Searching crystals of two elements for a given volume per atom

Among 11 crystals of two elements, we are looking for one with a volume per atom of 7.15 Å³, within 0.80 Å³. We compute the volume per atom for one crystal after another, using PBE in VASP. The mean atomic mass is known for each crystal on the list:

| candidate | mean atomic mass (u) |
|---|---|
| CdS4 (P4/mmm) | 48.1 |
| PtBi3 (Cu3Au type) | 205.5 |
| Ge5S (I4/mmm) | 65.9 |
| BaTe (zinc blende) | 132.5 |
| Sn2Pb (P6/mmm) | 148.2 |
| CoC3 (Cu3Au type) | 23.7 |
| YTl (CsCl type) | 146.6 |
| Mn3Sn (P6_3/mmc) | 70.9 |
| Zn2O3 (Fd-3m) | 35.8 |
| Ca3Ta (P6_3/mmc) | 75.3 |
| CoSi4 (P-43m) | 34.3 |

To choose the next candidate, we lean on earlier results for crystals of two elements, which show that those with a higher mean atomic mass mostly have a larger volume per atom. Starting with Zn2O3, the volume per atom is 11.94 Å³. The result exceeds the target. The next choice, CoC3, has a lower mean atomic mass of 23.7 u and gives 7.55 Å³. That matches the target of 7.15 Å³, and we can stop after two runs.